I looked for a crystal with a formation energy of −1.360 eV/atom, within 0.030 eV/atom, among 10 crystals of space group I4/mmm that contain nitrogen, working through them one at a time with r2SCAN in VASP. From earlier calculations, the mean nearest-neighbour distance of each candidate is already known, as the table below shows.

```
candidate  mean nearest-neighbour distance (Å)
Zr3Hf2N5                                2.2573
Ti3CN2                                  2.1212
Li2SiN2                                 1.7817
HfNb2N3                                 2.1790
ZrTa2N3                                 2.1909
TaNb2N3                                 2.1617
Hf4N3                                   2.2191
KLi2BN2                                 1.8542
Zr4CrC2N3                               2.2010
HfNb3N4                                 2.2138
```

In earlier results for crystals of space group I4/mmm that contain nitrogen, the ones with a larger mean nearest-neighbour distance mostly have a lower formation energy, so I picked candidates with that in mind.

My first choice was ZrTa2N3, and its formation energy turned out to be −1.305 eV/atom. To bring the value down, the next candidate needed a larger mean nearest-neighbour distance, so I took HfNb3N4 (2.2138 Å), which gave −1.371 eV/atom. This is therefore the crystal the search was meant to find, reached after two runs.